### Crystals of two elements: selection by Young's modulus

The aim is to find, among 16 crystals of two elements, one with a Young's modulus of 65.0 GPa to within 2.0 GPa. Candidates are calculated one after another using PBE+D3(BJ) in GPAW. Values of the volume per atom, taken from earlier calculations, are shown for every candidate in the table.

| candidate | volume per atom (Å³) |
|---|---|
| GaS (NiAs type) | 17.808 |
| GaS (P6_3/mmc) | 21.760 |
| ZnSe (wurtzite) | 22.573 |
| SnS2 (Fd-3m) | 23.022 |
| ZnO (P4_2/mnm) | 12.619 |
| AlSb (zinc blende) | 28.977 |
| CuH (wurtzite) | 7.737 |
| KBr (rock salt) | 35.126 |
| ZnSe (zinc blende) | 22.549 |
| LaPb3 (Cu3Au type) | 29.285 |
| TaS2 (R3m) | 18.702 |
| CuI (wurtzite) | 27.031 |
| InTe (NiAs type) | 29.603 |
| InTe (C2/m) | 30.233 |
| HfTe2 (P6_3mc) | 29.019 |
| TaSe2 (CdI2 type) | 20.981 |

Among crystals of two elements, a larger volume per atom has mostly gone with a lower Young's modulus in earlier results. The choice of candidate follows this.

Calculation begins with InTe (NiAs type), which gives 58.7 GPa. Since the result falls short of the target, the next candidate is AlSb, with a smaller volume per atom of 28.977 Å³. Its result is 75.0 GPa. Since the result exceeds the target, the next candidate is LaPb3, with a larger volume per atom of 29.285 Å³. Its result is 66.2 GPa. Since its value falls within the tolerance, this crystal is the one sought.